Tuning the lattice parameter a of Ba2HN (P-3m1) by share of Ba replaced by Sr

At which share of Ba replaced by Sr does Ba2HN (P-3m1) have a lattice parameter a of 3.6881 Å? Tolerance 0.0080 Å. Runs use PBEsol in VASP 6.6.1. We can compute at 0, 33.3, 50, 83.3 and 100 % and at no other settings.

Run 1, at 83.3 %, gives 3.7192 Å.

Over the target. A second setting is needed, 100 %. Result is 3.6904 Å. This meets the target of 3.6881 Å. Done after two runs.